We look for the biaxial strain in the (0001) plane that gives Te (P3_121) a volume per atom of 31.763 Å³, within 0.040 Å³. Each run is a PBE+D3(BJ) calculation in VASP 6.6.1. Runs were possible at a fixed set of settings only. These were -0.75, 0, +0.75 and +1.5 %.

The search begins at +1.5 %, with a result of 32.664 Å³. It is known that stretching a crystal usually gives it more volume. With the value too high, the search turns to 0 %. The result there is 32.072 Å³. Draw a straight line through the last two points. It reaches the target near -0.78 %. At -0.75 %, the nearest option, the result is 31.775 Å³. That meets the target of 31.763 Å³, so the search is over.

For reference, the table shows each run from the search above, in the order they were made.

```
strain (%)  volume per atom (Å³)
1.5                       32.664
0                         32.072
-0.75                     31.775
```